At which thickness of a film with (11-20) faces does the mean nearest-neighbour distance of WSiC2 (R3m) reach 1.8776 Å, within 0.0010 Å? We answer this with calculations using PET-OMAD-S in UPET. The calculations can be done only at 4.6, 6.2, 7.7 and 9.3 Å.

At 9.3 Å, the first run gives 1.8881 Å. The first run used the setting at one end of the range, and its result was too high. Only settings on one side of it are left. The next run uses 7.7 Å. It gives 1.8831 Å. The result moved toward the target and stopped short. The next setting is 6.2 Å, further on. It yields 1.8773 Å. This value is close enough to the target. No further runs are needed.